### Search over biaxial strain in the (001) plane for the target mean nearest-neighbour distance of FeCl2 (rutile)

The goal is the biaxial strain in the (001) plane that brings the mean nearest-neighbour distance of FeCl2 (rutile) to 2.446 Å, with a tolerance of 0.001 Å. The runs use PET-OMat-S in UPET. Only the settings -2.4, -1.6, -0.8 and 0 % are available for runs.

We start at 0 % and obtain 2.426 Å. An extreme setting gives the first value, and that value is too low. The search therefore continues on the one remaining side with -0.8 %, which returns 2.432 Å. A straight line through the last two runs reaches the target at about -2.67 %. The nearest available setting is -2.4 %, which gives 2.446 Å. With the result inside the tolerance around the target of 2.446 Å, the search finishes after three runs.